The task is to find a crystal with a maximum gap near the Fermi level of 1.415 eV, within 0.100 eV. There are 13 germanium-doped crystals to choose from. We calculate them one by one with r2SCAN in the unnamed code. For each candidate, earlier calculations provide the distance to the site's neighbours. The following table collects them.

```
candidate   crystal structure                      defect  mean distance to neighbours (Å)
Si4SnC5                   R3m  Ge-doped, cell of 70 atoms                            1.994
Al3InO6                    R3  Ge-doped, cell of 40 atoms                            2.047
GaB5As6                    Cm  Ge-doped, cell of 36 atoms                            2.088
SiSn                      R3m  Ge-doped, cell of 30 atoms                            2.642
AlGa3InBP6                 P1  Ge-doped, cell of 48 atoms                            2.423
Sr2NbAlO6               Fm-3m  Ge-doped, cell of 40 atoms                            1.885
Ga2AsP                  P-4m2  Ge-doped, cell of 32 atoms                            2.403
ZnSb                     Pbca  Ge-doped, cell of 32 atoms                            2.562
Tl3AsSe3                  R3m  Ge-doped, cell of 28 atoms                            2.564
Al3Ga2As5                 R3m  Ge-doped, cell of 30 atoms                            2.514
NiO                      R-3m  Ge-doped, cell of 64 atoms                            2.201
InB2N3                 Cmc2_1  Ge-doped, cell of 48 atoms                            1.857
LuAsO4               I4_1/amd  Ge-doped, cell of 48 atoms                            1.747
```

For germanium-doped crystals, earlier results link distance to the site's neighbours and maximum gap near the Fermi level. Where the distance to the site's neighbours is larger, the maximum gap near the Fermi level is mostly smaller. This helps us pick candidates.

The search begins with Ge-doped Al3Ga2As5, which gives 0.864 eV. Too low. We need a smaller distance to the site's neighbours, so we take Ge-doped Ga2AsP (2.403 Å). It gives 1.362 eV. The result is close enough to 1.415 eV, and the search stops here.